# Which of the crystals of space group Pm has the wanted minimum direct gap

One of 11 crystals of space group Pm is to be found whose minimum direct gap is 0.470 eV, to within 0.030 eV. r2SCAN+D4 calculations in VASP 6.6.1 treat one candidate at a time. Before these calculations, each structure was relaxed with PBE+D3(BJ). The mean atomic mass of each candidate is already known:

| candidate | mean atomic mass (u) |
|---|---|
| NaSbBr2Cl2 | 62.58 |
| GaInSeS | 73.89 |
| InBi2SbTe6 | 142.01 |
| Sb4Te4SeS | 110.85 |
| InBi2SbTe4S2 | 122.91 |
| BiSb3Te6 | 133.99 |
| Sb8Te3Se9 | 103.38 |
| GaIn3Se4 | 91.26 |
| Sb4Te5S | 115.71 |
| Bi2Sb2Te3Se3 | 128.12 |
| Bi3SbTe5Se | 146.57 |

The choice uses a trend from earlier results for crystals of space group Pm: where the mean atomic mass is higher, the minimum direct gap is mostly smaller.

For BiSb3Te6, the first candidate, the minimum direct gap is 0.164 eV.

Too low, so next a crystal with a lower mean atomic mass: Sb4Te5S, at 115.71 u. It gives 0.320 eV.

Drawing a straight line through the last two results gives a mean atomic mass of about 98.13 u. The closest remaining crystal is Sb8Te3Se9, at 103.38 u, with 0.727 eV.

A straight line through the last two results puts the target at a mean atomic mass of about 111.17 u. Of those left, Sb4Te4SeS (110.85 u) is nearest and gives 0.466 eV.

The search is over: this is the crystal sought. Total: four runs.